Using PET-MAD-S 1.6 in UPET, we look for the biaxial strain in the (010) plane that brings the density of Sc2AlGaSiO8 (Cm) to 4.15 g/cm³, within 0.01 g/cm³. The runs can only be made at the following settings: -1, 0, +1 and +2 %.

As a starting point, we take +2 %. The result is 4.09 g/cm³.

At this point the value is too low. It is known that stretching a crystal usually lowers its density, so the search moves to +1 %. The result there is 4.15 g/cm³. This is within the tolerance, so the search ends after two runs.